# Pressure as a control on the band gap of AlIn5N6 (Cm)

We sought the pressure at which the band gap of AlIn5N6 (Cm) reached 0.23 eV to within 0.01 eV, using PBEsol calculations in VASP 6.6.1. The available runs covered 0, 2.5, 5, 7.5 and 10 GPa and no other settings.

A first run at 0 GPa gave 0.15 eV. With the first run at one end of the range and its value too low, the remaining settings all lay on one side. We ran 5 GPa next and obtained 0.25 eV.

The results at 0 GPa and 5 GPa bracketed the target. A run at 2.5 GPa, between the two, gave 0.20 eV. No available setting reached the target of 0.23 eV within the tolerance. It lay between the results for the neighbouring settings 2.5 GPa and 5 GPa, of which 5 GPa was closer at 0.25 eV. Drawing a straight line between the two gave about 4.0 GPa.